SiGe (zinc blende): setting the bulk modulus by biaxial strain in the (001) plane

The aim is to find the biaxial strain in the (001) plane at which the bulk modulus of SiGe (zinc blende) reaches 76.59 GPa, to within 0.50 GPa. Calculations with PBEsol in Quantum ESPRESSO 7.5 are used for this. The available settings are limited to -1, -0.5, 0, +0.5 and +1 %.

A first run at 0 % yields 81.11 GPa. As the value is too high and the direction is not yet known, the next run is at +0.5 %. It yields 78.86 GPa. A straight line through the last two runs reaches the target at about +1.00 %. The nearest available setting is +1 %, which gives 76.66 GPa. This is within the tolerance, so the search ends.